The aim is to find the share of Te replaced by S for which WTe2 (single layer) has a lattice parameter a of 3.19 Å, with a tolerance of 0.01 Å. Each run is a calculation with PBEsol in SIESTA. Keep in mind that runs exist for 0, 25, 62.5, 87.5 and 100 % only.

We start at 0 %, which gives 3.47 Å. With the first run at the edge of the range and its value too high, there is just one direction left. We continue with 25 % and obtain 3.37 Å. A straight line through the last two runs reaches the target at about 70 %. The nearest setting available is 62.5 %, which gives 3.22 Å. Right direction, not far enough. The next run is at 87.5 %, which gives 3.18 Å. Since this is within the tolerance, the search is complete. An interpolation between the runs suggests that exactly 3.19 Å corresponds to about 81.3 %.